Finding the pressure that gives SrCaO2 (R-3m) a chosen lattice parameter c

The lattice parameter c of SrCaO2 (R-3m) is to be brought to 17.08 Å, within 0.02 Å, by varying the pressure. Each run is a CHGNet 0.3.0 calculation in the chgnet package. Runs are possible only at the following settings: 0, 2, 4 and 6 GPa.

First run: 0 GPa, giving 17.42 Å. So far the value is too high, and pressure usually shortens the lattice parameters. Hence the next run uses 2 GPa. Result: 17.30 Å. A linear estimate from the last two runs gives about 5.7 GPa. The next run uses the nearest setting, 6 GPa, and gives 17.08 Å. The target 17.08 Å is met within the tolerance, and the search ends.